Calculations with PET-MAD-S 1.6 in UPET were used to find the thickness of a film with (100) faces that brings the surface energy of WP2 (C2/m) to 1.581 J/m² within 0.002 J/m². Within this data set, the setting takes the values 3.7, 7.4, 11.1 and 14.8 Å only.

The first run, at 11.1 Å, gives 1.576 J/m². Too low. With only one run, the direction is unknown, so 14.8 Å was tried next. The result is 1.580 J/m². This meets the target within the tolerance, so the search terminates.